Pressure as a control parameter for the lattice parameter c of Ge2TeSe (P4/mmm)

The lattice parameter c of Ge2TeSe (P4/mmm) was calculated with VASP 6.6.1 at the AM05 level for several values of the pressure, until a value of 5.741 Å was reached within 0.003 Å. The available settings are restricted to 0, 0.5, 1, 1.5 and 2 GPa.

The first calculation, performed at 1 GPa, yielded 5.727 Å. The value obtained so far was too low. Since pressure usually shortens the lattice parameters, the search moved to 0 GPa, which gave 5.758 Å. Linear estimation from the last two runs gives approximately 0.55 GPa. The calculation was therefore performed at 0.5 GPa, the nearest setting available, and gave 5.742 Å. The target of 5.741 Å is thus met within the tolerance, and the search was concluded after three runs.

The following table collects every run described in this section, in the sequence in which it was carried out.

```
pressure (GPa)  c (Å)
1               5.727
0               5.758
0.5             5.742
```